**Search over share of Zn replaced by Mg for a target lattice parameter a of Zn2SeS (P-4m2)**

This search looked for the share of Zn replaced by Mg that brought the lattice parameter a of Zn2SeS (P-4m2) to 4.0440 Å, within 0.0090 Å, using PET-OMat-S+D3(BJ) calculations in UPET. The calculations could be set up only at the following settings: 0, 25, 50, 75 and 100 %.

The first calculation was done at 50 % and gave 4.0006 Å.
The value fell short of the target, and one run alone gave no direction. A run at 75 % followed and gave 4.0397 Å.
This met the target within the tolerance. In all, two runs were made.